Which of 11 crystals that contain barium had a maximum zone-centre phonon frequency without LO shift of 287.7 cm⁻¹, within 20.0 cm⁻¹? To find out, we calculated the maximum zone-centre phonon frequency without LO shift of one candidate at a time, using MACE-MPA-0 in MACE 0.3.16. The following table shows the bulk modulus for each candidate, taken from earlier calculations.

| candidate | bulk modulus (GPa) |
|---|---|
| BaGeO3 (R-3m) | 102 |
| Ba3TaRhO7 (I4mm) | 109 |
| Ba2TiTaO6 (Fm-3m) | 154 |
| BaSrTa2O6 (Amm2) | 121 |
| ThBaTe4 (C2/m) | 36 |
| Ba4TiRuO8 (Cmmm) | 95 |
| BaAlGaTe4 (I222) | 20 |
| BaSrAs (Imm2) | 26 |
| BaSn2PbO6 (Pmm2) | 119 |
| BaTiSO2 (P4/mmm) | 112 |
| BaSrTiSnO6 (Pmmm) | 149 |

From earlier results we knew that, for crystals that contain barium, the maximum zone-centre phonon frequency without LO shift mostly rose with the bulk modulus. So when we needed a higher maximum zone-centre phonon frequency without LO shift, we looked at candidates with a higher bulk modulus.

We began with Ba4TiRuO8 and obtained a maximum zone-centre phonon frequency without LO shift of 635.2 cm⁻¹.

The result was above the target. We therefore picked BaAlGaTe4, with a lower bulk modulus of 20 GPa, and got 296.7 cm⁻¹.

The value lay within the tolerance, so this crystal was the one, and the search was complete after two runs.